Using MACE 0.3.16 with MACE-MPA-0, the maximum zone-centre phonon frequency without LO shift is calculated for one candidate at a time, to find which of 14 crystals of four elements has a value of 681 cm⁻¹, within 20 cm⁻¹. Earlier calculations give the mean nearest-neighbour distance for every candidate, as shown in the following table.

| candidate | mean nearest-neighbour distance (Å) |
|---|---|
| CrCo2NiB4 (Pm) | 1.97 |
| Rb2ScTa2O8 (P4/mmm) | 2.25 |
| HfTiGe2O6 (Amm2) | 1.92 |
| CdPbSeS (P3m1) | 2.72 |
| LaNbSn2O6 (P4/mmm) | 2.25 |
| AlInCdO4 (Imma) | 2.02 |
| Al6As3P2N (P3m1) | 2.30 |
| TaCo3CuW (R3m) | 2.49 |
| Al2In2S3O3 (R3) | 2.16 |
| Fe2Co2NiPd (P4/mmm) | 2.46 |
| TiZn2SiO6 (R3) | 1.87 |
| Sc2CdSi2O8 (P-3c1) | 1.74 |
| CsLi6BiO6 (R-3m) | 2.11 |
| HfSiSnC (Pmm2) | 2.17 |

For crystals of four elements, previous calculations suggest that a larger mean nearest-neighbour distance usually goes together with a smaller value of the maximum zone-centre phonon frequency without LO shift. The search made use of this trend.

The first calculation is for HfSiSnC and gives 568 cm⁻¹.

This is too low, so the next candidate has a smaller mean nearest-neighbour distance: CrCo2NiB4, with 1.97 Å. It gives 700 cm⁻¹.

This result is close enough to the target of 681 cm⁻¹, so the search ends with this crystal after two runs.